Goal: a defect formation energy of 2.44 eV, within 0.20 eV, among 16 zinc vacancies. One candidate per run, calculated with PBEsol in VASP 6.6.1.

Earlier calculations give the outward shift of the neighbours of each candidate:

```
candidate     crystal structure                                               defect  mean outward shift of neighbours (Å)
ZnCdSeS                  Pmc2_1                         Zn vacancy, cell of 31 atoms                                 -0.10
Zn3Cd3SeS5                 P3m1  Zn vacancy (next to 3 S and 1 Se), cell of 35 atoms                                  0.01
Zn6SeS5                    P3m1           Zn vacancy (site 6 of 6), cell of 35 atoms                                 -0.06
Zn3SiGe2N6                 C2/m           Zn vacancy (site 1 of 2), cell of 35 atoms                                  0.07
Mg3Zn3Se5O                   R3           Zn vacancy (site 1 of 3), cell of 23 atoms                                 -0.15
ZnCdTeSe                   P3m1                         Zn vacancy, cell of 35 atoms                                 -0.18
V2ZnO6                       C2                         Zn vacancy, cell of 35 atoms                                  0.16
MgZnO2                    P-4m2                         Zn vacancy, cell of 31 atoms                                  0.24
ZnSnO3                      R32                         Zn vacancy, cell of 39 atoms                                  0.13
ZnSe2                      Pa-3                         Zn vacancy, cell of 23 atoms                                 -0.03
Zn5Te3Se2                   R3m           Zn vacancy (site 1 of 5), cell of 29 atoms                                 -0.08
Zn2Cd2TeSe2S               P3m1  Zn vacancy (next to 3 S and 1 Se), cell of 31 atoms                                  0.01
Mg3Zn4SeS6                   Cm           Zn vacancy (site 1 of 4), cell of 27 atoms                                 -0.03
HfZn2               cubic Laves                         Zn vacancy, cell of 23 atoms                                 -0.07
Zn3Cd2S5                    R3m           Zn vacancy (site 3 of 3), cell of 29 atoms                                 -0.03
Zn3CdTe4                   P3m1           Zn vacancy (site 2 of 3), cell of 31 atoms                                 -0.15
```

The choice is guided by earlier results for zinc vacancies: a larger outward shift of the neighbours there mostly comes with a higher defect formation energy.

The search starts with the Zn vacancy in Mg3Zn4SeS6, whose defect formation energy comes out as 4.37 eV.

The result lies above the target, so the search moves to a smaller outward shift of the neighbours. The Zn vacancy in ZnCdTeSe, at -0.18 Å, gives 2.46 eV.

The Zn vacancy in ZnCdTeSe meets the target with 2.46 eV.